Which crystal has a minimum direct gap of 0.346 eV, within 0.050 eV? There are 9 crystals of space group Cm to choose from. We calculate the minimum direct gap for one at a time, with PBE+D3(BJ) in CP2K 2026.2.

Earlier calculations give the formation energy of each candidate. They are listed below.

```json
[
  {"candidate": "Al2BiBr", "formation energy (eV/atom)": -0.148},
  {"candidate": "Zn4TeS3", "formation energy (eV/atom)": -0.744},
  {"candidate": "AlAgBr2Cl2", "formation energy (eV/atom)": -1.126},
  {"candidate": "MgZn2CdTe4", "formation energy (eV/atom)": -0.547},
  {"candidate": "AlGaInAs3", "formation energy (eV/atom)": -0.299},
  {"candidate": "AlB4P5", "formation energy (eV/atom)": -0.366},
  {"candidate": "Al4Ga4P7N", "formation energy (eV/atom)": -0.480},
  {"candidate": "AlGaIn2O6", "formation energy (eV/atom)": -1.892},
  {"candidate": "Al3Ga3SbAs5", "formation energy (eV/atom)": -0.312}
]
```

Among crystals of space group Cm, a higher formation energy mostly goes with a smaller minimum direct gap. This is known from earlier results, and it guides our choice.

First we calculate AlB4P5. This gives 0.627 eV. The value is above the target. The next candidate should have a higher formation energy. We take AlGaInAs3, whose formation energy is -0.299 eV/atom. The result is 0.492 eV. The result lies above the target. So we turn to Al2BiBr, which has a higher formation energy of -0.148 eV/atom. Its value is 0.374 eV. This crystal meets the target of 0.346 eV. We stop after three runs.